This search asks which biaxial strain in the (001) plane gives AlGa2As3 (Imm2) a volume per atom of 23.036 Å³, to within 0.030 Å³. Each step is a GFN1-xTB calculation in tblite 0.8.0. Each candidate setting must come from this list: -0.8, 0, +0.8 and +1.6 %.

The first run, at 0 %, gives 23.204 Å³. The current value is too high. It is known that stretching a crystal usually gives it more volume, so the search shifts to -0.8 % and finds 23.029 Å³. That is within the tolerance, so the search stops here.